We seek, among 11 crystals of space group R3, a crystal whose band gap equals 4.11 eV to within 0.10 eV, calculating the band gap of each candidate in turn with FLEUR MaX-R8.1 using LDA. The structures had been optimised beforehand with PBE, a different method from that of the present calculations. Each candidate's mean atomic mass, known from the outset, is collected in the table that follows.

```
candidate  mean atomic mass (u)
In4Ni3Pt                  103.8
Al4Ni3Pt                   59.9
Ga4Ni3Pt                   81.3
MgZnSn2O6                  42.3
CaCdSn2O6                  48.6
AlIn3O6                    46.7
Co3PdSi4                   49.4
ScAl2GaO6                  26.5
GaIn2BiO6                  60.4
Li2TaSbO6                  41.3
InCuSn2O6                  51.2
```

Among crystals of space group R3, earlier results indicate that a higher mean atomic mass mostly goes together with a smaller band gap, which served as a guide in selecting the next candidate.

CaCdSn2O6 is taken as the first candidate and yields 1.62 eV. Because the last value is too low, ScAl2GaO6 is chosen next for its lower mean atomic mass of 26.5 u, yielding 4.08 eV. This value matches the target of 4.11 eV within the tolerance, so this crystal is the one sought.